Finding the pressure that gives MgO (rock salt) a chosen lattice parameter a

The pressure is varied for MgO (rock salt). The aim is a lattice parameter a of 4.1707 Å, with a tolerance of 0.0030 Å. VASP computes each run with r2SCAN. The available settings are 0, 3, 6 and 9 GPa. No others can be used.

The search begins at 6 GPa. This gives 4.1496 Å.

The value so far is too low. We know that pressure usually shortens the lattice parameters. The next setting is therefore 3 GPa. It gives 4.1719 Å. This is within the tolerance. The search ends.